At which strain along [010] under uniaxial stress does the transverse strain of Ge4SN4O (Cm) reach -0.16 %, within 0.04 %? This section answers the question with SevenNet-0 calculations in SevenNet. The set of allowed settings is limited to -2, -1, +1 and +2 %.

The search begins with a run at -1 %, which gives 0.18 %.

To correct a value that is too high, we use the fact that a crystal that is stretched in one direction usually shrinks across it. This leads to +2 %, and the run gives -0.36 %.

The last two runs define a straight line, which crosses the target at about +0.9 %. At +1 %, the nearest available setting, the result is -0.18 %.

Since this is close enough to -0.16 %, the search is complete.

Here is an overview of all the runs, given in the same order as they were made.

| strain (%) | transverse strain (%) |
|---|---|
| -1 | 0.18 |
| 2 | -0.36 |
| 1 | -0.18 |